The aim is to find the thickness of a film with (10-10) faces at which the band gap of AlN (wurtzite) reaches 3.916 eV, within 0.009 eV. Calculations with HSE06+D3(BJ) in VASP answer this. Structural relaxation was done separately, using PBEsol. Runs were possible only at the settings 5.4, 8.1, 10.8 and 13.5 Å.

Run one is at 5.4 Å, with a result of 3.729 eV. Since the first setting lies at one end of the range, a result that is too low leaves only one side open. The search moves to 8.1 Å. This run gives 3.743 eV. The last change helped but was not enough. The next setting is 13.5 Å, which gives 3.915 eV. The tolerance is met, and the search stops after three runs.

The following table repeats each run from the text above in sequence.

```
thickness (Å)  band gap (eV)
5.4                    3.729
8.1                    3.743
13.5                   3.915
```